Which of these 13 zinc-doped crystals has a substitution energy of 0.61 eV, within 0.09 eV? We calculate the substitution energy for one candidate at a time, using PBEsol in Quantum ESPRESSO. The table below lists the distance to the site's neighbours for each candidate, taken from earlier calculations.

<table>
<tr><th>candidate</th><th>crystal structure</th><th>defect</th><th>mean distance to neighbours (Å)</th></tr>
<tr><td>GaInTe2</td><td>R-3m</td><td>Zn-doped, cell of 28 atoms</td><td>2.8970</td></tr>
<tr><td>GaAl3N4</td><td>Pm</td><td>Zn-doped, cell of 32 atoms</td><td>1.9983</td></tr>
<tr><td>AlInAs2</td><td>P-4m2</td><td>Zn-doped, cell of 32 atoms</td><td>2.4477</td></tr>
<tr><td>AuPt3</td><td>Cmmm</td><td>Zn-doped, cell of 32 atoms</td><td>2.7503</td></tr>
<tr><td>Ti4Cu2O</td><td>F-43m</td><td>Zn-doped, cell of 28 atoms</td><td>2.4872</td></tr>
<tr><td>AlGa2As2P</td><td>I-4m2</td><td>Zn-doped, cell of 30 atoms</td><td>2.4162</td></tr>
<tr><td>AlBP2</td><td>P-4m2</td><td>Zn-doped, cell of 32 atoms</td><td>2.2930</td></tr>
<tr><td>ScGaInN3</td><td>P3m1</td><td>Zn-doped, cell of 24 atoms</td><td>2.2212</td></tr>
<tr><td>Ba3SrSi8</td><td>R32</td><td>Zn-doped, cell of 24 atoms</td><td>2.4444</td></tr>
<tr><td>Al2Cu</td><td>antifluorite</td><td>Zn-doped, cell of 24 atoms</td><td>2.5478</td></tr>
<tr><td>Li2AlAg</td><td>F-43m</td><td>Zn-doped, cell of 32 atoms</td><td>2.6810</td></tr>
<tr><td>GaIn2N3</td><td>P3m1</td><td>Zn-doped, cell of 36 atoms</td><td>2.0958</td></tr>
<tr><td>InAg3</td><td>Cu3Au type</td><td>Zn-doped, cell of 32 atoms</td><td>2.8684</td></tr>
</table>

Here is a helpful pattern from earlier results: among zinc-doped crystals, the substitution energy mostly falls as the distance to the site's neighbours rises. So we let the distance to the site's neighbours guide our choice.

1. The first candidate is Zn-doped AlBP2, which gives 0.73 eV.
2. That is too high, so next we try a crystal with a larger distance to the site's neighbours: Zn-doped AlGa2As2P, whose distance to the site's neighbours is 2.4162 Å. It gives 1.15 eV.
3. This time the rule of thumb did not work: the result for Zn-doped AlGa2As2P moved away from the target. Other things besides the distance to the site's neighbours matter, and the search goes on. Since the result is too high, the next candidate should have a larger distance to the site's neighbours. We take Zn-doped Al2Cu (2.5478 Å) and get 0.66 eV.

That is the crystal we wanted. The search ends here.